# Target band gap of WMoS4 (R3m): determination of the biaxial strain in the (0001) plane

Target: a band gap of 0.887 eV for WMoS4 (R3m), within 0.020 eV, set by biaxial strain in the (0001) plane. Runs use PBE+D3(BJ) in VASP. The accessible settings are limited to -2.4, -1.2, 0, +1.2 and +2.4 %.

First run: 0 %, with 0.827 eV. Since the result is too low and the direction is not yet known, a second run at -1.2 % follows, giving 0.854 eV.

A straight line through the last two runs reaches the target at about -2.7 %. The nearest available setting, -2.4 %, gives 0.899 eV. This meets the target within the tolerance, and no further runs are needed.